## Finding the strain along [001] under uniaxial stress that gives LiI (rock salt) a chosen minimum direct gap

Let's find the strain along [001] under uniaxial stress at which the minimum direct gap of LiI (rock salt) hits 6.157 eV, within 0.006 eV. We use VASP 6.6.1 with G0W0@PBE for each run. These calculations use structures that were relaxed with a different method, PBEsol. The settings we can run are -2, -1, 0, +1 and +2 %, and those are the only ones available to us.

We begin at 0 %, which gives 6.263 eV. The value is above the target, and one point doesn't show us the direction. A second run at -2 % gives 6.273 eV. Since the last step went the wrong way, we try +2 % on the opposite side and get 6.160 eV. Close enough, so no further runs are needed.